### Locating a chosen mean nearest-neighbour distance among crystals of space group Amm2

We ask which of 13 crystals of space group Amm2 has a mean nearest-neighbour distance of 2.193 Å, within 0.030 Å. We compute the mean nearest-neighbour distance for one candidate at a time with PBEsol in Quantum ESPRESSO.

The mean atomic mass is already known for every candidate, as listed below.

| candidate | mean atomic mass (u) |
|---|---|
| Hf4TiCrC2N4 | 74 |
| Ta5NbC3N3 | 90 |
| ZrHf2NbO8 | 56 |
| Ta3VS10 | 65 |
| Hf2Ru3MoSi3 | 93 |
| TaNbAg2O6 | 59 |
| Y2Re4SiGeC2 | 105 |
| La2Zn6Ge2Sn | 85 |
| CaZr2PbO6 | 53 |
| CsBC7 | 25 |
| TaW2CN2 | 98 |
| LaZrCoAu | 122 |
| LaHfCoAu | 143 |

Among crystals of space group Amm2, those with a higher mean atomic mass mostly have a larger mean nearest-neighbour distance, according to earlier results. The search uses this trend.

We compute Ta5NbC3N3 first and obtain 2.098 Å. The result undershoots. A higher mean atomic mass should help, so we take TaW2CN2 (98 u). It returns 2.179 Å. It matches 2.193 Å within the tolerance. The search ends after two runs.